The question was which of 12 crystals that contain arsenic had a Young's modulus of 231.1 GPa, within 7.0 GPa. I calculated the Young's modulus for one candidate at a time with LDA in CP2K.

Earlier calculations had given the volume per atom for every candidate, listed below.

```
candidate             volume per atom (Å³)
GaIn3BiAs3 (Amm2)                     28.4
AlB2AsP2 (I-4m2)                      14.6
As3P (R-3m)                           19.5
Hg2AsBr (R3m)                         30.2
Al2InAs3 (P3m1)                       24.0
In4BAsP4 (Imm2)                       22.3
AlAs (Pa-3)                           20.5
Al4Bi2SbAs (P-42m)                    27.9
In3AsP2 (P3m1)                        25.8
B2AsN (P-4m2)                          9.2
Ga3InAsN3 (Cm)                        14.6
Al3Ga3Sb2As3P (P31m)                  23.6
```

Earlier results for crystals that contain arsenic showed that those with a larger volume per atom mostly had a lower Young's modulus, so I used that to guide the choice. The first candidate was Hg2AsBr, and its Young's modulus came out as 14.6 GPa. The result was below the target, so the next candidate needed a smaller volume per atom. I chose As3P (19.5 Å³), which gave 109.9 GPa. That was too low, so I took a crystal with a smaller volume per atom next: AlB2AsP2, with a volume per atom of 14.6 Å³. It gave 227.1 GPa. Since that was close enough to 231.1 GPa, this crystal was the one sought.